This section determines the strain along [010] under uniaxial stress required for Al2InP3 (Pmm2) to reach a minimum direct gap of 1.50 eV within 0.01 eV. All runs were performed in VASP at the PBE level. No settings other than 0, +1, +2 and +3 % are accessible in the calculations.

The first run, at 0 %, gave 1.60 eV.
A value that was too high was obtained with the first run, which used an extreme setting. Settings on one side only are left to be tried. +2 % was run next and yielded 1.50 eV.
The required value of 1.50 eV is reproduced within the tolerance. No further settings were tried.